For Hf5CN4 (I4/mmm), the strain along [110] under uniaxial stress is sought at which the volume per atom comes to 11.84 Å³, with a tolerance of 0.02 Å³. The runs are PBE calculations performed in VASP. Runs can be performed at -4.5, -3, -1.5 and 0 % and at no other settings.

The first run, at −4.5 %, gives 11.48 Å³. The current value is too low. It is known that stretching a crystal usually gives it more volume. The search therefore moves to −3 %, which yields 11.59 Å³.

A linear estimate from the last two runs gives about +0.4 %. Since 0 % is the nearest available setting, it is used next, yielding 11.84 Å³. The target, 11.84 Å³, is thus reached within the tolerance after three runs.